Which of 10 crystals of two elements has a longitudinal speed of sound of 3.1 km/s, within 0.1 km/s? The longitudinal speed of sound is calculated for one candidate at a time, with revTPSS in VASP.

For each candidate, the volume per atom had already been calculated. These values are collected in the table below.

```
candidate,structure,volume per atom (Å³)
BeNi,CsCl type,8.6
Ge3As4,P-43m,23.2
CuI,zinc blende,26.9
Si3Sn,P-4m2,23.4
InN,rock salt,12.8
HfN,rock salt,11.5
Sn3As4,P-43m,27.5
InAs,zinc blende,28.7
PbTe,rock salt,34.2
PbS,rock salt,26.3
```

A trend known from earlier results for crystals of two elements was used: a larger volume per atom mostly goes with a lower longitudinal speed of sound. Ge3As4 is calculated first. A longitudinal speed of sound of 4.2 km/s is obtained. Since the value is too high, a candidate with a larger volume per atom is chosen. InAs (28.7 Å³) gives 4.0 km/s. A crystal with a larger volume per atom is required, as the last value is too high. PbTe, whose volume per atom is 34.2 Å³, yields 3.1 km/s. The target 3.1 km/s is thereby met, so this crystal was taken as the one looked for.